### Looking through crystals that contain silicon for a given band gap

The question is which of 9 crystals that contain silicon reaches a band gap of 9.23 eV within 0.30 eV. Each candidate gets its own LMBJ calculation in VASP 6.6.1. The crystal structures were relaxed beforehand with HSE06, not with the method used here.

Each candidate is listed with its mean atomic mass, known beforehand.

| candidate | mean atomic mass (u) |
|---|---|
| ZnSiAs2 (I-42d) | 61 |
| SiO2 (I-42d) | 20 |
| SiS2 (I-42d) | 31 |
| SiGeO4 (I-4) | 27 |
| ZnCdSi2As4 (I-4) | 67 |
| Zn4SiSn3P8 (C2) | 56 |
| SiGe (P6_3mc) | 50 |
| CdSiAs2 (I-42d) | 73 |
| SiO2 (P6_3/mmc) | 20 |

In earlier results for crystals that contain silicon, the mean atomic mass and the band gap mostly move in opposite directions, with a higher mean atomic mass usually meaning a smaller band gap. This guides my choice.

The first candidate is SiGeO4, and its band gap comes out as 7.91 eV. The result is too low. Next is SiO2 (I-42d), whose mean atomic mass is lower at 20 u, and it gives 9.50 eV. I stopped here, since this crystal fits the target of 9.23 eV.